The question is which of 8 films with (100) faces that contain nitrogen has an electron affinity of 4.48 eV, within 0.09 eV. The electron affinity is calculated for one candidate at a time with PBE in VASP 6.6.1. Structural relaxation preceded the calculations and was carried out with PBEsol.

The following table lists the candidates together with their band gap, taken from earlier calculations.

```
candidate       crystal structure    film  band gap (eV)
TaNO(100)                    C2/m  18.7 Å            2.2
AlBN2(100)                 Pmn2_1   7.1 Å            2.9
MgGeN2(100)                Pna2_1  11.0 Å            1.4
Al2B3N5(100)                   C2  12.5 Å            3.5
SrZnNF(100)                P4/nmm   5.5 Å            0.7
Al2GaInN4(100)                I-4   6.8 Å            0.2
Hf2N2O(100)                  C2/m  17.8 Å            2.0
MgSiN2(100)                Pna2_1  13.2 Å            2.3
```

For films with (100) faces that contain nitrogen, previous calculations indicate that the electron affinity is mostly smaller where the band gap is larger. The candidates are selected on this basis.

MgGeN2(100) is calculated first and gives 3.43 eV. The result falls short of the target. The next candidate is therefore Al2GaInN4(100), whose band gap is smaller at 0.2 eV. Its result is 4.53 eV. The search ends with Al2GaInN4(100), which gives 4.53 eV and thus meets the target of 4.48 eV.